# Searching films with (010) faces that contain oxygen for a crystal with the ionisation energy I need

The aim is to find, among 11 films with (010) faces that contain oxygen, a crystal whose ionisation energy is 7.1 eV to within 0.1 eV. Each candidate is calculated in turn with HSE06 using the unnamed code. The crystal structures were relaxed beforehand with PBE.

The table below lists the band gap for each candidate, taken from earlier calculations.

| candidate | crystal structure | film | band gap (eV) |
|---|---|---|---|
| TiZnO3(010) | Pna2_1 | 10.2 Å | 4.242 |
| TiO2(010) | Pbca | 4.6 Å | 5.006 |
| Mg3Zn2O5(010) | Immm | 8.6 Å | 3.919 |
| HfSnO4(010) | Cmmm | 6.9 Å | 4.226 |
| Mg2ZnO3(010) | Immm | 8.6 Å | 3.937 |
| MgZn2O3(010) | – | 15 Å, Zn at the surface | 3.191 |
| Li2TiCoO4(010) | C2/m | 5.9 Å | 3.739 |
| MgWO4(010) | P2/c | 17.3 Å | 4.869 |
| Mg3Zn4Cd2O9(010) | – | 15 Å, Cd at the surface | 2.269 |
| MgCd3O4(010) | Cm | 8.9 Å | 2.216 |
| Sc2TaNbO8(010) | Cmmm | 10.4 Å | 3.437 |

The choice of candidates is guided by earlier results for films with (010) faces that contain oxygen, in which a larger band gap has mostly gone together with a higher ionisation energy. The first candidate is MgWO4(010), and its ionisation energy comes out at 8.1 eV. As the result lies above the target, the search continues with HfSnO4(010), where the band gap is smaller at 4.226 eV, and obtains 8.8 eV. For HfSnO4(010) the value went the wrong way despite the rule of thumb, which shows that the band gap alone does not decide the outcome. Even so, the search goes on. Being too high, this calls for a candidate with a band gap that is smaller. MgZn2O3(010), at 3.191 eV, gives 7.1 eV. That matches the target of 7.1 eV, and the search ends after three runs.